To find a crystal with an energy above the bulk of 0.33 J/m², within 0.01 J/m², candidates from a set of 9 sheets that contain tellurium are calculated one by one. The calculations use PBE+D3(BJ) in VASP.

Earlier calculations give the mean nearest-neighbour distance for every candidate, as shown in the following table.

| candidate | form | mean nearest-neighbour distance (Å) |
|---|---|---|
| W2TeS3 | single layer | 2.459 |
| BiTeI | single layer | 3.118 |
| CdPbTe2 | single layer | 2.895 |
| GaSbTe3 | single layer | 2.888 |
| TaIrTe4 | 2 layers | 2.702 |
| InBi2SbTe6 | 2 layers | 3.022 |
| GaGeTe | single layer | 2.521 |
| Ti2PTe2 | 2 layers | 2.575 |
| SbAsTe2S | 3 layers | 2.828 |

Among sheets that contain tellurium, earlier results suggest that the energy above the bulk mostly falls as the mean nearest-neighbour distance rises. The search uses this to choose the next candidate. BiTeI is calculated first, with a result of 0.30 J/m². That is below the target. The next candidate therefore has a smaller mean nearest-neighbour distance: CdPbTe2, at 2.895 Å, which gives 0.33 J/m². The search stops here, since this crystal is the one that was looked for.